## Search for a given change in volume per atom among point defects in crystals that contain gallium

Among 8 point defects in crystals that contain gallium, the one sought has a change in volume per atom of -1.1 %, allowing 0.1 %. Its change in volume per atom is obtained candidate by candidate with PBE+D3(BJ) in the unnamed code.

Known values of the distance to the site's neighbours from earlier calculations are collected for all candidates here.

| candidate | crystal structure | defect | mean distance to neighbours (Å) |
|---|---|---|---|
| Ga3InSeS3 | P3m1 | P-doped, cell of 32 atoms | 2.31 |
| AlGaIn2Se3S | P3m1 | Fe-doped, cell of 32 atoms | 2.39 |
| GaIn3TeSe3 | P3m1 | Br-doped, cell of 32 atoms | 2.82 |
| Al3Ga5Se8 | P3m1 | Si-doped, cell of 64 atoms | 2.42 |
| Ga3TlGe4Te4 | Cm | Zn-doped, cell of 24 atoms | 2.59 |
| Ga4Te3Se | P3m1 | Bi-doped, cell of 32 atoms | 2.70 |
| Ga3InTe2Se2 | P3m1 | 11.1% Sn | 2.68 |
| Ga3In3Te4Se2 | Cm | Br-doped, cell of 36 atoms | 2.81 |

For point defects in crystals that contain gallium, earlier results show that the change in volume per atom is mostly larger where the distance to the site's neighbours is larger. This rule guides which candidate comes next.

For Ga3InTe2Se2 with 11.1% Sn, the first candidate, the calculation gives 0.1 %.

With the result too high, Si-doped Al3Ga5Se8 is chosen for its smaller distance to the site's neighbours of 2.42 Å. It returns -0.4 %.

Since the result exceeds the target, P-doped Ga3InSeS3 follows, its distance to the site's neighbours being smaller at 2.31 Å. The result is -1.6 %.

The last two points, taken on a straight line, suggest a distance to the site's neighbours of about 2.36 Å. The best remaining match is Fe-doped AlGaIn2Se3S, with 2.39 Å, and its result is -1.1 %.

The search ends here, since this crystal meets the target of -1.1 %.